Which of the films with (11-20) faces has the wanted ionisation energy

The task is to find, among 12 films with (11-20) faces, one with an ionisation energy of 5.57 eV within 0.04 eV. Each candidate is calculated in turn with PBEsol+D3(BJ) in SIESTA. The crystal structures were relaxed beforehand with another method, PBE. Known band gaps of the candidates, from earlier calculations, are listed below.

```
candidate	crystal structure	film	band gap (eV)
AlInHgO4(11-20)	R3m	5.0 Å	1.642
CdHgTeSe(11-20)	P3m1	9.1 Å	1.282
Zn3GeO4(11-20)	R3m	8.5 Å	0.995
In5As2P3(11-20)	R3m	8.6 Å	1.139
LiAlO2(11-20)	R-3m	4.2 Å	2.478
MgZn3Se2S2(11-20)	P3m1	8.0 Å	2.529
MgZn3O4(11-20)	P3m1	4.9 Å	2.005
AlInAs2(11-20)	R3m	6.3 Å	0.482
Mg2SeS(11-20)	R3m	4.1 Å	2.974
MgZn2CdO4(11-20)	P3m1	8.4 Å	1.350
Al3Ga2Sb4As(11-20)	R3m	4.3 Å	1.427
Zn3Se2S(11-20)	P3m1	8.0 Å	2.240
```

Guide for the choice: in earlier results for films with (11-20) faces, the ionisation energy is mostly higher where the band gap is larger.

Candidate one, LiAlO2(11-20), has an ionisation energy of 5.32 eV. Below the target: a larger band gap is needed, and Mg2SeS(11-20), at 2.974 eV, gives 6.08 eV. Next comes MgZn3Se2S2(11-20), whose band gap of 2.529 eV is nearest to 2.641 eV, where a straight line through the last two results reaches the target. It gives 6.07 eV. Result: no crystal found. From the results so far and the rule that guided the search, the wanted crystal should have a band gap between 2.478 eV and 2.529 eV, yet none of the untried candidates falls in that range. The closest result was that of LiAlO2(11-20), with 5.32 eV.